This search looked among 12 crystals of space group P-4m2 for one with a band gap of 1.219 eV, within 0.100 eV. Candidates were calculated one after another using SCAN in VASP 6.6.1. The structures used here had first been relaxed with PBE. The following table lists the mean atomic mass of each candidate, which was known before any calculation.

<table>
<tr><th>candidate</th><th>mean atomic mass (u)</th></tr>
<tr><td>NbBiO4</td><td>61</td></tr>
<tr><td>Fe2Ni3Pt3</td><td>109</td></tr>
<tr><td>ZrTiS4</td><td>45</td></tr>
<tr><td>AlInAs2</td><td>73</td></tr>
<tr><td>Zr3HfO8</td><td>48</td></tr>
<tr><td>Cs2Sn2Br3Cl3</td><td>85</td></tr>
<tr><td>GaAlAs2</td><td>62</td></tr>
<tr><td>SiGe2Sn</td><td>73</td></tr>
<tr><td>Fe2Ni3Au3</td><td>110</td></tr>
<tr><td>ZrTiO4</td><td>34</td></tr>
<tr><td>LiTlSnP2</td><td>78</td></tr>
<tr><td>ZrTiSe4</td><td>76</td></tr>
</table>

For crystals of space group P-4m2, earlier results indicated that the band gap is mostly smaller where the mean atomic mass is higher. This was used to pick candidates.

The first candidate was Fe2Ni3Pt3, with a band gap of 0.000 eV.

Since the value was too low, Cs2Sn2Br3Cl3 was calculated next, as its mean atomic mass of 85 u was lower. The result was 1.054 eV.

The straight line through the two latest results met the target at a mean atomic mass of about 81 u, and LiTlSnP2, at 78 u, was the nearest candidate left. It gave 0.000 eV.

LiTlSnP2 did not follow the rule of thumb, and its result lay further from the target. The mean atomic mass was thus not all that counted, and the search went on. To raise the value, a lower mean atomic mass was needed. GaAlAs2, with a mean atomic mass of 62 u, came next and gave 1.185 eV.

With this, the crystal matching 1.219 eV had been found, after four runs.